Screening films with (11-20) faces for a target surface energy

The task was to identify which of 13 films with (11-20) faces has a surface energy of 1.9 J/m² within 0.1 J/m². The surface energy was computed successively for individual candidates with PET-OMAD-S in UPET.

As a starting point, the table below lists the mean nearest-neighbour distance of each candidate as obtained in earlier calculations.

```
candidate          crystal structure    film  mean nearest-neighbour distance (Å)
Si3GeSnC3(11-20)                P3m1   8.3 Å                                 1.95
AlBP2(11-20)                    P3m1  10.5 Å                                 2.05
RbBa2PCl2(11-20)               P-6m2   6.7 Å                                 3.06
Cd5Se2S3(11-20)                  R3m   4.3 Å                                 2.47
WP(11-20)                    WC type  11.3 Å                                 2.42
AlB2AsP2(11-20)                 P3m1   7.0 Å                                 2.01
SnPb4Te4Se(11-20)                R3m   4.6 Å                                 2.94
Ti2CN(11-20)                    R-3m   4.5 Å                                 2.06
AlGa3AsP3(11-20)                 R3m   7.8 Å                                 2.35
CoPtO2(11-20)                   R-3m   4.2 Å                                 1.86
GaIn2As3(11-20)                 P3m1   8.6 Å                                 2.53
GaInAsN(11-20)                  P3m1   5.7 Å                                 2.07
PdPtTe2(11-20)                   R3m   4.0 Å                                 2.54
```

The choice of candidates was guided by earlier results for films with (11-20) faces, in which a larger mean nearest-neighbour distance mostly goes with a lower surface energy. The search started with Si3GeSnC3(11-20), whose surface energy comes out as 1.0 J/m². With the value below the target, the search moved to CoPtO2(11-20), a crystal with a smaller mean nearest-neighbour distance (1.86 Å), which gives 1.9 J/m². The result lies within the tolerance, and this crystal is therefore the one sought.